### Biaxial strain in the (0001) plane as a handle on the volume per atom of Pt3Se4S2 (R3)

I looked for the biaxial strain in the (0001) plane that brings the volume per atom of Pt3Se4S2 (R3) to 18.802 Å³, within 0.020 Å³, using PBE+D3(BJ) in VASP. We can only run at -2, -1, 0, +1 and +2 %, which means the closest match among those is the best we can report.

First run: 0 %, giving 18.943 Å³.
The value so far is too high. Since stretching a crystal usually gives it more volume, the next setting to try is -1 %, which gave 18.861 Å³.
A straight-line fit to the last two runs points to about -1.7 %. The nearest setting is -2 %, with a result of 18.811 Å³.
That's within the tolerance, so the search is done.

Below is the full list of runs, in the same order as they were carried out.

| strain (%) | volume per atom (Å³) |
|---|---|
| 0 | 18.943 |
| -1 | 18.861 |
| -2 | 18.811 |